The question is which of 11 crystals that contain indium has a volume per atom of 11.8 Å³, within 0.7 Å³. I calculated candidates one at a time using SevenNet-l3i5 in SevenNet. I had the mean atomic mass for every candidate beforehand. Here it is:

```
candidate     structure  mean atomic mass (u)
AlIn3N4           Pm-3m                  53.4
ScZn2Al2InO8         Pm                  33.7
In2SbN             P3m1                  91.4
In2S3              R-3c                  65.2
Cs2LiInCl6         R-3m                  60.0
GaInBi2            P3m1                 150.6
AlGa2InSb3As         Cm                  90.2
AlIn2SbAs2         Imm2                  88.0
GaInSbAs           P3m1                  95.3
InCuAg2            Pmm2                  98.5
AlInO3           I4/mcm                  38.0
```

The choice follows a trend seen earlier among crystals that contain indium, where a higher mean atomic mass mostly goes with a larger volume per atom.

The search starts at InCuAg2, whose volume per atom is 17.5 Å³.

That is too high, so next is a crystal with a lower mean atomic mass: AlIn2SbAs2, with 88.0 u. It gives 29.8 Å³.

AlIn2SbAs2 did not follow the rule of thumb and moved away from the target, so mean atomic mass alone does not decide it. The search goes on. To bring the value down I chose ScZn2Al2InO8, with a lower mean atomic mass (33.7 u). It gives 11.4 Å³.

That matches the target of 11.8 Å³ within the tolerance, so this crystal is the one, found after three runs.